**Adjusting strain along [100] under uniaxial stress to reach a target volume per atom in Mg2SiGeN4 (Pc)**

For Mg2SiGeN4 (Pc), we look for the strain along [100] under uniaxial stress that gives a volume per atom of 11.148 Å³ within 0.010 Å³. The volume per atom is calculated with PBEsol, using VASP. Runs can be done at -1.6, -0.8, 0, +0.8 and +1.6 %, and at no other setting.

Starting at 0 %, the calculation gives 11.200 Å³. At this point the result is too high. It is known that stretching a crystal usually gives it more volume. Applying this, the next setting is -0.8 %, and the run gives 11.150 Å³. This result is within the tolerance, and the search ends after two runs.